**The band gap of crystals that contain indium and the choice of a candidate**

Calculations with PBE in GPAW are made for one candidate after another, to find which of 12 crystals that contain indium has a band gap of 0.51 eV within 0.07 eV. The crystal structures had been relaxed beforehand with a different method, r2SCAN. The following table lists the mean atomic mass of each candidate, which is already known.

```
candidate   structure  mean atomic mass (u)
Sr2In2O5         Ima2                    54
InAs        NiAs type                    95
In3Sb2N          P3m1                   100
Al2InSb2As         Cm                    81
AlGaInAs3        P3m1                    73
GaIn3Se4        I-42m                    91
In3Cu5O4           Cm                    61
InAlN2         Pna2_1                    42
ScAlInN3         P3m1                    38
GaIn2As3         Imm2                    87
Al2InAs3         P3m1                    66
YSc3InN5         Imm2                    41
```

Earlier results for crystals that contain indium show that those with a higher mean atomic mass mostly have a smaller band gap. This guides the choice of candidates.

For the first candidate, InAlN2, the band gap is found to be 1.64 eV. As the value is above the target, Al2InSb2As is tried next, having a higher mean atomic mass (81 u). It yields 0.55 eV. This crystal fulfils the requirement. No further candidates are examined.